Which of 12 films that contain nickel has an ionisation energy of 8.228 eV, within 0.200 eV? The ionisation energy is calculated with r2SCAN in the unnamed code, one candidate at a time.

Values of the mean nearest-neighbour distance are available for all candidates from earlier calculations. They are set out in the following table.

| candidate | crystal structure | film | mean nearest-neighbour distance (Å) |
|---|---|---|---|
| Mg5Ni2O7(110) | – | 10 Å, Ni at the surface | 2.0375 |
| TiNiGe(110) | half-Heusler | 7.9 Å | 2.3626 |
| NiAsP(010) | Pca2_1 | 5.6 Å | 2.2159 |
| BaNiF6(11-20) | R-3m | 11.0 Å | 1.8991 |
| LaNiBi(110) | half-Heusler | 4.7 Å | 2.4949 |
| MnNiF6(11-20) | R-3 | 9.9 Å | 1.8093 |
| BaNiO3(11-20) | P6_3mc | 5.6 Å | 1.9994 |
| MgNiO3(0001) | R-3 | 4.5 Å | 1.8632 |
| TiNiO3(0001) | R-3 | 9.2 Å | 1.8562 |
| Y2ZnNiO6(11-20) | R-3 | 8.1 Å | 1.9405 |
| HfTiNi2Sn2(110) | Pmn2_1 | 3.8 Å | 2.3914 |
| SrNiO3(10-10) | P6_3mc | 18.5 Å | 2.0095 |

In earlier results for films that contain nickel, the mean nearest-neighbour distance and the ionisation energy mostly change in opposite directions: a larger mean nearest-neighbour distance is accompanied by a lower ionisation energy. The choice of candidates follows this trend.

The first crystal calculated is TiNiO3(0001), with an ionisation energy of 5.455 eV. As the value lies below the target, MnNiF6(11-20) is selected, having a smaller mean nearest-neighbour distance of 1.8093 Å. It gives 8.278 eV. The search is ended here, since this crystal is the one sought. It was found after two runs.